Among 13 crystals that contain gallium, one is wanted with a band gap of 4.114 eV, give or take 0.200 eV. The band gap comes from GLLB-SC calculations in GPAW, run for one candidate at a time. The structures used here come from an earlier relaxation with PBEsol. The mean atomic mass of each candidate is already known and listed below.

```
candidate          mean atomic mass (u)
Ga2InP3 (Imm2)                     57.9
Ga2O3 (P3_121)                     37.5
GaInN2 (P-4m2)                     53.1
Ga2InN3 (P-3m1)                    49.4
LiGaO2 (Pna2_1)                    27.2
GaP (zinc blende)                  50.3
Al2GaSb3 (I-4m2)                   81.5
GaBSbP (P3m1)                      58.3
Ga3As2P (Pmm2)                     65.0
GaCuI4 (I-4)                      106.8
YScGaInN4 (P2/m)                   46.8
Al2GaBN4 (P3m1)                    23.8
AlGa2InO6 (P-3m1)                  37.7
```

The choice here is guided by earlier results for crystals that contain gallium, where a higher mean atomic mass has mostly come with a smaller band gap.

1. A first calculation for GaBSbP yields a band gap of 1.053 eV.
2. The value falls short, so the search turns to Al2GaBN4, whose mean atomic mass is lower at 23.8 u. Its result is 5.301 eV.
3. A straight line through the last two results puts the target at a mean atomic mass of about 33.4 u. Of the candidates left, Ga2O3 comes nearest, at 37.5 u, and gives 4.151 eV.

So this is the crystal in question, and the search stops after three runs.